### A crystal with a set mean nearest-neighbour distance among crystals that contain strontium

Goal: among 11 crystals that contain strontium, one with a mean nearest-neighbour distance of 3.1428 Å, within 0.0500 Å. Candidates run one by one with r2SCAN in VASP 6.6.1.

Each candidate with its known mean atomic mass:

| candidate | mean atomic mass (u) |
|---|---|
| SrCaN (P2/c) | 47.2 |
| Sr2NiSO6 (I4/m) | 36.2 |
| Sr2Tl2PN (Pmmm) | 104.8 |
| Sr2NiWO6 (Fm-3m) | 51.4 |
| SrCaZrSnO6 (F-43m) | 43.4 |
| Rb5Sr2Bi3 (I4/mmm) | 123.0 |
| SrSnS3 (P6_3mc) | 60.5 |
| BaSrPt2O6 (P-6m2) | 71.1 |
| Sr3V2O8 (R-3m) | 37.9 |
| SrSc2TiO6 (R32) | 32.1 |
| BaSrPb2O6 (P4mm) | 73.5 |

Earlier results for crystals that contain strontium show that those with a higher mean atomic mass mostly have a larger mean nearest-neighbour distance. This guides the choice.

SrSc2TiO6 first: 1.9682 Å. That is too low, so the next candidate has a higher mean atomic mass: Sr2Tl2PN, with 104.8 u. It gives 2.5919 Å. The value lies below the target, and a candidate with a higher mean atomic mass is taken: Rb5Sr2Bi3 (123.0 u), which gives 3.7004 Å. The search ended without a match after three runs. From the results so far and the search rule, the wanted crystal should have a mean atomic mass between 104.8 u and 123.0 u, but no untried candidate falls in that range. The closest result was that of Sr2Tl2PN, at 2.5919 Å.